Identification of a crystal with a prescribed maximum zone-centre phonon frequency without LO shift among crystals of space group P3m1 that contain nitrogen

A maximum zone-centre phonon frequency without LO shift of 736.63 cm⁻¹, within 20.00 cm⁻¹, is sought among 12 crystals of space group P3m1 that contain nitrogen. For this purpose, the candidates are calculated individually with UPET at the PET-MAD-S 1.6 level. The following table gives the known mean atomic mass of each candidate.

| candidate | mean atomic mass (u) |
|---|---|
| Al3GaAs2N6 | 32 |
| HfTiVN3 | 53 |
| VWCN | 65 |
| TaWMo2N4 | 77 |
| YGa2B3N6 | 29 |
| W2MoN3 | 84 |
| ZrWN | 96 |
| Al3Ga3AsN5 | 36 |
| Ga5SbAs2N4 | 56 |
| ScGa5N6 | 40 |
| Al2PN | 25 |
| Sc4AlBN6 | 25 |

Candidates were chosen with reference to earlier results for crystals of space group P3m1 that contain nitrogen, which show that a higher mean atomic mass mostly goes with a lower maximum zone-centre phonon frequency without LO shift.

The first candidate is Ga5SbAs2N4, for which a maximum zone-centre phonon frequency without LO shift of 651.59 cm⁻¹ is obtained. As the value falls short of the target, a candidate with a lower mean atomic mass is chosen, namely ScGa5N6 (40 u), which yields 738.25 cm⁻¹. As this value lies within the tolerance of the target, the search among the crystals was concluded with this candidate.